The question is which pressure brings the density of InTe (rock salt) to 7.062 g/cm³, within 0.040 g/cm³. It is answered with PET-OMat-S in UPET 0.3.1. Values are available at 0, 1.5, 3, 4.5 and 6 GPa. Other settings have no entries.

We start at 0 GPa. This gives 6.462 g/cm³. The last value was too low. It is known that pressure raises the density. The next run therefore uses 1.5 GPa, and the result is 6.670 g/cm³. By a straight line through the last two points, the target lies at about 4.3 GPa. Nearest setting: 4.5 GPa. Result: 7.064 g/cm³. This matches the target of 7.062 g/cm³ within the tolerance. The search stops after three runs.